We want a crystal with a maximum zone-centre phonon frequency without LO shift of 332.5 cm⁻¹, within 5.0 cm⁻¹, from a list of 14 crystals that contain gallium. Method: PBE+D3(BJ), program: VASP 6.6.1, one candidate per run. The candidates with their known mean atomic mass:

| candidate | structure | mean atomic mass (u) |
|---|---|---|
| GaAs | zinc blende | 72.32 |
| GaAlAs2 | P-4m2 | 61.64 |
| GaTe | P-6m2 | 98.66 |
| NaGaSe2 | P-6m2 | 62.66 |
| Ga2Se3 | R-3m | 75.27 |
| GaInSeS | P3m1 | 73.89 |
| Ga4Te2SeS | Cm | 80.64 |
| Ga2SeS | P6_3mc | 62.62 |
| Ga2SeS | P-3m1 | 62.62 |
| AlGaB2N4 | P-6m2 | 21.79 |
| Ga2TeS | P-6m2 | 74.78 |
| Ga4TeSe2S | P3m1 | 74.56 |
| Ga4Se3S | Pm | 68.48 |
| Ga2In2TeSe3 | P3m1 | 91.70 |

For crystals that contain gallium, past results show mean atomic mass and maximum zone-centre phonon frequency without LO shift mostly moving in opposite directions: a higher mean atomic mass, a lower maximum zone-centre phonon frequency without LO shift. That steers the search.

First candidate: Ga2In2TeSe3, with a maximum zone-centre phonon frequency without LO shift of 256.8 cm⁻¹. Below target. Next is Ga2Se3, with a lower mean atomic mass (75.27 u). Result: 237.3 cm⁻¹. That went the wrong way for Ga2Se3. Mean atomic mass clearly isn't the whole story, but the search goes on. To raise the value toward the target, a crystal with a lower mean atomic mass is chosen next: Ga4Se3S, at 68.48 u, which gives 320.2 cm⁻¹. From a straight line through the last two results, we'd want a mean atomic mass near 67.47 u. NaGaSe2 comes nearest (62.66 u) and gives 289.7 cm⁻¹. The result for NaGaSe2 goes against the guide, so there is more at play than mean atomic mass. We keep going. To raise the result, we selected GaAlAs2, whose mean atomic mass of 61.64 u was lower, and obtained 371.3 cm⁻¹. The last result is above the target, so the search moves to a higher mean atomic mass. Ga2SeS (P6_3mc), with 62.62 u, gives 334.7 cm⁻¹. So this crystal is the one the search was after. Done after six runs.